Of 9 crystals of space group P-3m1, I want the one whose bulk modulus is 60 GPa, within 7 GPa. Calculations with PBEsol in Quantum ESPRESSO are done for one candidate at a time. The mean nearest-neighbour distance of each candidate is known from earlier calculations and is listed below.

| candidate | mean nearest-neighbour distance (Å) |
|---|---|
| Al3RhRu2 | 2.571 |
| Ba3ZnCd2 | 3.537 |
| BaCa2F6 | 2.354 |
| Sr2CaTe3 | 3.232 |
| GaIn2N3 | 2.232 |
| CsRb2I3 | 3.785 |
| Pb2SeS | 2.991 |
| SrAl2C2 | 2.226 |
| Ba2SrHg3 | 3.452 |

Earlier results for crystals of space group P-3m1 show that those with a larger mean nearest-neighbour distance mostly have a lower bulk modulus. This guides the choice of the next candidate.

1. The calculation for GaIn2N3, the first candidate, gives 193 GPa.
2. That is too high, so the next candidate should have a larger mean nearest-neighbour distance: Sr2CaTe3, with 3.232 Å. It gives 37 GPa.
3. A straight line through the last two results puts the target at a mean nearest-neighbour distance of about 3.085 Å. Of those left, Pb2SeS comes nearest (2.991 Å). It gives 57 GPa.

With this, the crystal that meets the target of 60 GPa is found, and the search ends.